# Finding the pressure that gives AlGa3B2N6 (Cm) a chosen minimum direct gap

Our question concerns AlGa3B2N6 (Cm): which pressure yields a minimum direct gap of 4.313 eV within 0.010 eV? We proceed by running HSE06@PBE calculations in GPAW 26.7.0. The crystal structures had been relaxed beforehand with a different method, PBEsol. Since calculations could be done at 0, 4, 8 and 12 GPa only, the question must be answered among these values.

A first calculation at 0 GPa yields 4.225 eV.

8 GPa comes next, because the first run sat at an extreme of the range and fell short. It gives 4.387 eV.

A linear estimate based on the last two results gives about 4.3 GPa. The closest setting available is 4 GPa, and there the result is 4.314 eV.

The result is therefore acceptable and no further runs are needed.